Goal: a minimum optical phonon frequency of 116 cm⁻¹, within 3 cm⁻¹, among 13 crystals that contain copper. Method: PET-OMAD-S in UPET, applied to one candidate after another.

The following table lists the bulk modulus of the candidates. All values come from earlier calculations.

```
candidate    structure  bulk modulus (GPa)
Mg3Cu3As4        P-43m                  69
YInCu2         Heusler                  90
CuAuSn2          P-3m1                  85
CuAu5Sn6         P-3m1                  85
Cu3Au       Cu3Au type                 151
Ta2AlCu           Pmmm                 167
CuAsN2           I-42d                 161
AlCuTe2           R-3m                  75
Al6Cu2Rh          P2/m                 106
ZnAl4Cu           I422                  90
Cu3AsSe4         P-43m                  70
Ta2Al5Cu        P4/mmm                 126
Nb3Cu2TeS6        Amm2                  85
```

Earlier results on crystals that contain copper help here. Where the bulk modulus is higher, the minimum optical phonon frequency is mostly higher. The next candidate is chosen on this basis.

Starting with Al6Cu2Rh, we obtain 82 cm⁻¹.

Below the target, so we move to a higher bulk modulus. Cu3Au (151 GPa) yields 116 cm⁻¹.

This is the crystal we wanted. No further candidates are needed.